I am looking for a crystal among 12 sheets that contain germanium whose minimum direct gap is 1.989 eV, within 0.060 eV. Each candidate is calculated in turn with rev-vdW-DF2 in VASP. Below, the candidates are listed with their mean nearest-neighbour distance, taken from earlier calculations.

```
candidate                       form  mean nearest-neighbour distance (Å)
Ge3Sb2O9                single layer                                1.791
GeS                         5 layers                                2.451
Ge3SnSe4                    2 layers                                2.594
GeC           turned 180°, C over Ge                                1.866
GeSe         turned 180°, Ge over Ge                                2.565
GeO                         5 layers                                2.082
Ge2TeSe                     3 layers                                2.634
Ge5Sn3Se5S3             single layer                                2.559
GeSnSe2S2               single layer                                2.530
GeSn3Se4                single layer                                2.754
GeAs                        2 layers                                2.476
Ge2Sn2TeSe3                 2 layers                                2.710
```

For sheets that contain germanium, those whose mean nearest-neighbour distance is larger have mostly had a minimum direct gap that is smaller, according to earlier results. That guides which candidate comes next.

1. First candidate: Ge2Sn2TeSe3, with a minimum direct gap of 0.556 eV.
2. Below target. The next choice is GeO, with a smaller mean nearest-neighbour distance of 2.082 Å, giving 1.361 eV.
3. Too low, so I pick GeC, whose mean nearest-neighbour distance is smaller at 1.866 Å. Its result is 2.017 eV.

That matches the target of 1.989 eV, and the search stops after three runs.